## The mean nearest-neighbour distance of crystals of space group I4/mmm and the search for a set value

We have 10 crystals of space group I4/mmm. We want one whose mean nearest-neighbour distance is 2.1311 Å, give or take 0.0300 Å. The mean nearest-neighbour distance comes from PBEsol calculations in VASP, one crystal after another.

Known in advance: the mean atomic mass of each candidate. Here it is:

\begin{tabular}{lr}
\hline
candidate & mean atomic mass (u) \\
\hline
Zr3Hf2O10 & 52.7 \\
Al3In & 48.9 \\
Zr2Ti3N5 & 39.6 \\
KCu2Se2 & 64.8 \\
HfSn2O6 & 56.9 \\
Cs2NaLaBr4Cl2 & 81.8 \\
ZrAl8Co4 & 41.8 \\
Ca2As & 51.7 \\
Sr3Cr2Br2O5 & 50.6 \\
BaCdSb2 & 123.3 \\
\hline
\end{tabular}

Earlier results for crystals of space group I4/mmm give a useful rule. A higher mean atomic mass mostly comes with a larger mean nearest-neighbour distance. So the mean atomic mass guides the choice. The first candidate is Ca2As. Its mean nearest-neighbour distance comes out at 2.9793 Å. Above the target. Next candidate: Zr2Ti3N5, with a lower mean atomic mass of 39.6 u. Result: 2.1290 Å. That matches the target. The search stops here.